At what pressure does the density of Si2SnC (Pmm2) come to 4.34 g/cm³, within 0.02 g/cm³? This is settled by calculations with UPET using PET-OMat-S. Because runs can be performed only at 0, 2.5, 5 and 10 GPa, the discussion that follows is confined to these settings.

The search begins at 10 GPa, where the result is 4.75 g/cm³. The result so far was too high, and since pressure raises the density, the next run used 2.5 GPa, which gave 4.45 g/cm³. Linear estimation from the two most recent results places the target near -0.3 GPa. The closest setting on offer is 0 GPa, where the result is 4.34 g/cm³. As this result falls within the tolerance around the target of 4.34 g/cm³, the search stopped at this point.

All of the runs mentioned in this section appear in the table below, listed in the order they were performed.

```
pressure (GPa),density (g/cm³)
10,4.75
2.5,4.45
0,4.34
```